The question was which of 15 crystals of space group Immm that contain cobalt had a formation energy of 0.20 eV/atom, within 0.04 eV/atom. We calculated the formation energy one candidate at a time, with PBEsol in VASP.

This was the mean atomic mass we already knew for each candidate:

| candidate | mean atomic mass (u) |
|---|---|
| Co2Ni3 | 58.79 |
| Mn2CoO3 | 36.13 |
| CoNi2Sn6 | 98.73 |
| Ca2CoO3 | 31.18 |
| AlIn2Fe3Co6 | 64.81 |
| Co2RuSi6 | 43.05 |
| Co3P4 | 42.96 |
| CoNi4Si10 | 38.30 |
| Mn5In6Co | 85.21 |
| AlCoCu2 | 53.25 |
| FeCoNi5Pt | 75.42 |
| Co3Ni2Si10 | 38.34 |
| CoNi2Si6 | 38.31 |
| CoPt2Si6 | 68.62 |
| CoPd2Si6 | 48.92 |

For crystals of space group Immm that contain cobalt, earlier results suggested that when the mean atomic mass was higher, the formation energy was mostly higher too. That steered the choice.

1. The search began with CoNi4Si10, at −0.50 eV/atom.
2. With the result below the target, we chose AlIn2Fe3Co6, which had a higher mean atomic mass at 64.81 u, and got −0.07 eV/atom.
3. Joining the last two results with a straight line, we put the target at a mean atomic mass of roughly 81.46 u. We took Mn5In6Co, the closest one left at 85.21 u, and got 0.19 eV/atom.

So this crystal was the one, and the search ended.